Among 8 crystals that contain nickel, one with a volume per atom of 12.552 Å³, within 0.100 Å³, is sought. The volume per atom is calculated for one candidate at a time at the LDA level with SIESTA.

The following table gives the mean atomic mass of each candidate, which is known in advance.

| candidate | mean atomic mass (u) |
|---|---|
| Co4NiCu2Ir (P2/m) | 76.7 |
| CoNiCuIr (P3m1) | 93.3 |
| NiRuGe (P6_3/mmc) | 77.5 |
| FeNi (Pmm2) | 57.3 |
| Ni4Mo (I4/m) | 66.1 |
| NiPt3 (Cu3Au type) | 161.0 |
| NiRu3 (Pmm2) | 90.5 |
| Hf3Ti3Al2Ni (Amm2) | 88.0 |

Among crystals that contain nickel, a larger volume per atom has mostly been found together with a higher mean atomic mass in earlier work. The selection is guided accordingly.

The first candidate, FeNi, yields a volume per atom of 10.403 Å³. Since this result is too low, a crystal with a higher mean atomic mass is selected next: NiRu3, with 90.5 u, which gives 12.492 Å³. With this value, the target of 12.552 Å³ is reached, and this crystal was taken as the answer after two runs.